The task is to find the share of In replaced by Al at which InP (zinc blende) has a Debye temperature of 368.85 K, within 10.00 K. The calculations use PBEsol in Quantum ESPRESSO. Results can be obtained at 0, 25, 50, 75 and 100 % only.

The search begins at 100 %, which gives 536.15 K. The first run used a setting at one end of the range. Its value was too high. Only settings on one side remain. The next run uses 75 %. It gives 438.55 K. By a straight line through the last two results, the target lies at about 57 %. The nearest setting available is 50 %. There the result is 375.09 K. This matches the target of 368.85 K within the tolerance. The search stops here.